**Selection of crystals of four elements by degree of spin polarisation near the Fermi level**

The question was which of 15 crystals of four elements had a degree of spin polarisation near the Fermi level of 24.1 %, within 4.0 %. It was answered by SCAN calculations in VASP, one candidate after another. The structures used here had first been relaxed with r2SCAN.

Known values of mean atomic mass for the candidates are listed below.

<table>
<tr><th>candidate</th><th>mean atomic mass (u)</th></tr>
<tr><td>Zr2HfCrN4 (C2/m)</td><td>59</td></tr>
<tr><td>Sc2FeRuO6 (C2/m)</td><td>34</td></tr>
<tr><td>TiAl3Co3W (R-3m)</td><td>61</td></tr>
<tr><td>HfCoIrSi2 (Cmme)</td><td>97</td></tr>
<tr><td>Sr2TaFeO6 (P4/mmm)</td><td>51</td></tr>
<tr><td>Ba2TiVO6 (P4/mmm)</td><td>47</td></tr>
<tr><td>TiAl3Co3Mo (R-3m)</td><td>50</td></tr>
<tr><td>CoPdPtRu (Pmmm)</td><td>115</td></tr>
<tr><td>Ba2CoMoO6 (Fm-3m)</td><td>53</td></tr>
<tr><td>HfCoPtSi2 (Cmme)</td><td>98</td></tr>
<tr><td>Ba2VPN4 (P4mm)</td><td>52</td></tr>
<tr><td>Co5IrWMo (Amm2)</td><td>96</td></tr>
<tr><td>TiVPb2O6 (P4/mmm)</td><td>61</td></tr>
<tr><td>Sr2TiVO6 (P4/mmm)</td><td>37</td></tr>
<tr><td>KLaRu2O6 (P4/mmm)</td><td>48</td></tr>
</table>

Among crystals of four elements, a higher mean atomic mass mostly went with a lower degree of spin polarisation near the Fermi level in earlier results, and the search made use of this.

Ba2TiVO6 was taken as the first candidate. Its degree of spin polarisation near the Fermi level was 100.0 %. Being too high, this pointed to a crystal with a higher mean atomic mass. The choice was Co5IrWMo, with 96 u, and it gave 13.2 %. Since the value was too low, TiAl3Co3W was calculated next, as its mean atomic mass of 61 u was lower. The result was 23.9 %. After three runs, TiAl3Co3W gave 23.9 %, which met the target.